### Search over strain along [111] under uniaxial stress for a target uniaxial stress in BeTe (zinc blende)

The aim is to find the strain along [111] under uniaxial stress that brings the uniaxial stress of BeTe (zinc blende) to 2.2 GPa, within 0.2 GPa. We answer this with PW91 in VASP 6.6.1. The available settings are limited to -2, -1, +1 and +2 %.

At +1 %, the first calculation yields 1.1 GPa. The current value is too low. Since more stretching needs more tensile stress, the next run uses +2 % and gives 2.2 GPa. The search therefore ends after two runs, since the result falls within the tolerance.